# Finding the biaxial strain in the (010) plane that gives Au4GePbP4 (Amm2) a target mean nearest-neighbour distance

Using PET-OMat-S as run in UPET, calculations are performed for Au4GePbP4 (Amm2) at several values of the biaxial strain in the (010) plane until its mean nearest-neighbour distance lies within 0.001 Å of 2.413 Å. Runs can be carried out only at 0, +0.75, +1.5 and +2.25 %, so the answer has to be found among these settings.

At 0 %, the first run gives a value of 2.384 Å.

So far the value is too low. Since stretching a crystal usually moves its atoms apart, the next setting should lie on the side that corrects this, and +1.5 % was chosen. It gave 2.406 Å.

By a linear estimate from the two most recent runs, the target lies at about +1.98 %. The calculation at the nearest available setting, +2.25 %, gives 2.413 Å.

With this result the target of 2.413 Å is met within the tolerance, and the search ends.